# Searching crystals that contain aluminium for a given bulk modulus

Using PBEsol in VASP, we go through 10 crystals that contain aluminium one at a time, looking for a bulk modulus of 80 GPa within 4 GPa.

We start from known values. Earlier calculations give the following formation energies:

| candidate | structure | formation energy (eV/atom) |
|---|---|---|
| Al2Ga2InAs5 | I-4m2 | −0.3230 |
| Al3Ga2AsP4 | Cm | −0.4724 |
| Al3In2P5 | R3m | −0.4018 |
| AlGa4Sb5 | R3m | −0.1156 |
| Ca3Al | Fm-3m | −0.0568 |
| ScAlP2 | P3m1 | −0.6818 |
| Hf2AlN | P6_3/mmc | −1.2134 |
| Al2B2SbAs3 | Cm | 0.0596 |
| Al5RhMo2 | P4/mmm | −0.2338 |
| TiAl2 | Cmmm | −0.4386 |

Earlier results for crystals that contain aluminium show that those with a higher formation energy mostly have a lower bulk modulus. We use this to guide the choice.

The first candidate, Hf2AlN, comes out at 167 GPa. Above the target, so we choose Al3Ga2AsP4, whose formation energy of −0.4724 eV/atom is higher, and obtain 83 GPa. So this is the crystal we wanted, and the search ends here.